### A hunt through crystals that contain lead for a target band gap

We are looking for a crystal with a band gap of 1.3 eV, within 0.1 eV, among 13 crystals that contain lead. The band gap of each candidate is calculated with revPBE in SIESTA 5.4.2, one by one. We can start from earlier results, which give the following values of formation energy for the candidates.

| candidate | formation energy (eV/atom) |
|---|---|
| ZrTi2Pb3O9 (P4/mmm) | −2.340 |
| LaPb3 (Cu3Au type) | −0.408 |
| Pb2SeS (Pmm2) | −0.595 |
| Ba2Ti3PbO9 (P3m1) | −2.783 |
| CuPbOF (P4/nmm) | −1.075 |
| GeSnPb2 (P3m1) | 0.202 |
| Ti2SiPb3O9 (P4/mmm) | −2.111 |
| LaInPb (I4_1md) | −0.317 |
| Ti2SnPbO6 (P4/mmm) | −2.254 |
| CaPb3 (Cu3Au type) | −0.338 |
| Mg2CdPb (F-43m) | 0.028 |
| Ba3Sr3Pb2S2 (P-4m2) | −1.114 |
| Ba2TiPbO6 (Fm-3m) | −2.323 |

Previous results give us a rule of thumb for crystals that contain lead. When their formation energy is higher, their band gap is mostly smaller, and this guides the choice. First up is CuPbOF, and its band gap is 0.5 eV. The value lies below the target. A crystal with a lower formation energy should help, so Ti2SiPb3O9 (−2.111 eV/atom) is next, giving 1.2 eV. This is the crystal we were looking for.